The task is to find, among 10 crystals of space group R-3 that contain tin, a crystal whose volume per atom is 18.7 Å³, with a tolerance of 0.3 Å³. Each candidate is calculated in turn using PBE in GPAW. The mean atomic mass of each candidate is known already. The values are these:

| candidate | mean atomic mass (u) |
|---|---|
| MnSnO3 | 44.3 |
| CaSnO3 | 41.4 |
| CdSnS3 | 65.5 |
| CaSnB2O6 | 27.6 |
| SrSnB2O6 | 32.4 |
| CaSnBi2O6 | 67.3 |
| CaSc2SnO6 | 34.5 |
| SnPbB2O6 | 44.4 |
| MgSnB2O6 | 26.1 |
| CoCu5Sn6 | 90.7 |

Among crystals of space group R-3 that contain tin, a higher mean atomic mass has mostly gone together with a larger volume per atom in earlier results, and this is used to choose among the candidates. First, MnSnO3 is calculated, giving 12.4 Å³. That is too low, so the next candidate is a crystal with a higher mean atomic mass: CaSnBi2O6, whose mean atomic mass is 67.3 u. It gives 15.6 Å³. The last two results, taken on a straight line, point to a mean atomic mass of about 89.6 u. We therefore take CoCu5Sn6, whose mean atomic mass of 90.7 u is nearest, and obtain 18.8 Å³. This crystal meets the requirement, and the search is complete.